For BiFeO3 (R3c) we ask which biaxial strain in the (0001) plane gives a maximum atomic spin moment of 2.802 μB within 0.006 μB. The answer comes from a series of PBEsol calculations carried out in GPAW 26.7.0. We can only run the calculation at the following settings: -1, -0.5, 0, +0.5 and +1 %.

The first run, at 0 %, gives 2.770 μB. We are below the target and need a second point to find the direction. At -1 % the result is 2.719 μB. Fitting a straight line through the last two results gives about +0.63 %. The next run is at +0.5 %, as close as we can get, and it gives 2.806 μB. This is close enough to 2.802 μB, so the search is complete after three runs.

All the runs above appear in the table below, in the order in which they were performed.

| strain (%) | max. spin moment of an atom (μB) |
|---|---|
| 0 | 2.770 |
| -1 | 2.719 |
| 0.5 | 2.806 |